The task is to find which of 15 crystals of space group I-4 has a mean nearest-neighbour distance of 2.78 Å, within 0.04 Å. The mean nearest-neighbour distance is calculated for one candidate at a time, with PBEsol in VASP 6.6.1. The table below gives the known mean atomic mass of each candidate.

```
candidate    mean atomic mass (u)
Si5CN8                      18.89
LiCuHgPbTe4                123.58
GaIn4N5                     59.90
In2CuAuTe4                 125.07
LiAlGeO4                    24.36
LiCdPS4                     39.79
HfSi4GeN8                   33.97
CaIn2Te4                   111.45
Mg4HgTe5                    93.58
Zn2SiGeAs4                  66.40
Na2HgI4                    107.74
ZnCuAgSnTe4                108.24
Ag2HgI4                    131.99
BaLiAgGeSe4                 80.08
ZrHfSn2O8                   52.93
```

Earlier results cover crystals of space group I-4. In them, a larger mean nearest-neighbour distance usually accompanies a higher mean atomic mass. That trend guides which candidate comes next. The first candidate is ZrHfSn2O8. Its mean nearest-neighbour distance comes out at 2.01 Å. The value falls short. A higher mean atomic mass should help. LiCuHgPbTe4 has 123.58 u and gives 2.64 Å. The result is below the target. So a crystal with a higher mean atomic mass comes next: Ag2HgI4, at 131.99 u. It yields 2.79 Å. Ag2HgI4 gives 2.79 Å. That meets the target of 2.78 Å. The search took three runs.